Which of 8 crystals of space group Cm has an effective hole mass of 0.382 mₑ, within 0.020 mₑ? To answer this, we calculated the effective hole mass of the candidates one at a time, with GLLB-SC in GPAW. Structural relaxation had already been carried out with r2SCAN+D3(BJ) before these values were calculated.

The table below lists the minimum direct gap of the candidates, taken from calculations carried out earlier.

| candidate | minimum direct gap (eV) |
|---|---|
| TiPt2Se4S2 | 1.0 |
| ZrHfSe3S | 1.2 |
| Ga2TeSe | 1.8 |
| W2MoSeS5 | 2.0 |
| Bi3SbTe5S | 0.7 |
| Ga4Se3S | 2.0 |
| Ga3In3Se4S2 | 1.6 |
| BiSb3Se6 | 0.5 |

For crystals of space group Cm, previous results indicate that the effective hole mass tends to be larger where the minimum direct gap is larger, and the choice of the next candidate followed this trend.

For ZrHfSe3S, the first candidate, the effective hole mass turned out to be 0.327 mₑ. With the value below the target, we moved to Ga3In3Se4S2, whose minimum direct gap of 1.6 eV is larger, and found 0.369 mₑ. That matches the target of 0.382 mₑ, and the search was complete.